Dependence of the mean nearest-neighbour distance of CdSnO2 (P4mm) on pressure

Calculations with VASP 6.6.1 at the rev-vdW-DF2 level are used to find the pressure at which CdSnO2 (P4mm) has a mean nearest-neighbour distance of 2.2132 Å ± 0.0010 Å. Runs exist for 0, 1.5, 3 and 4.5 GPa only. Other settings are not covered.

The first run, at 4.5 GPa, gives 2.2027 Å. The current value is too low. Since pressure usually brings the atoms closer together, the next setting is 1.5 GPa, which gives 2.2136 Å. This value meets the target within the tolerance, and the search is finished after two runs.